From a set of 12 crystals that contain gallium, a crystal with a bulk modulus of 49 GPa, within 2 GPa, is to be found. For this, PET-MAD-S 1.6 calculations in UPET 0.3.1 are carried out on one candidate after another. For each candidate, the volume per atom has already been calculated. The values are as follows.

```
candidate            volume per atom (Å³)
AlGa2Sb2N (I-4m2)                    22.1
GaIn2B3Sb6 (P3m1)                    24.7
Ga6In2BiAs6P (Imm2)                  24.9
Ga2InP3 (I-4m2)                      22.0
Ga2In2Bi3P (Pmm2)                    31.7
BaLiGaF6 (P312)                      14.5
Al3Ga2P4N (Imm2)                     18.1
ScGaN2 (R-3m)                        10.3
Al2GaSb3 (P3m1)                      29.3
Al2GaSbP2 (P3m1)                     23.1
GaIn3Te4 (Cmmm)                      29.1
GaAlP2 (P3m1)                        20.4
```

Among crystals that contain gallium, earlier results indicate that a larger volume per atom mostly goes with a lower bulk modulus. The search uses this as a guide.

For ScGaN2, the first candidate, the result is 228 GPa.

Since the value exceeds the target, the next candidate should have a larger volume per atom. The calculation for Ga2In2Bi3P, whose volume per atom is 31.7 Å³, gives 42 GPa.

A straight line through the last two results puts the target at a volume per atom of about 30.9 Å³. Of the remaining candidates, Al2GaSb3 comes closest (29.3 Å³), and it gives 50 GPa.

This lies within the tolerance, and the crystal is accordingly the one being looked for.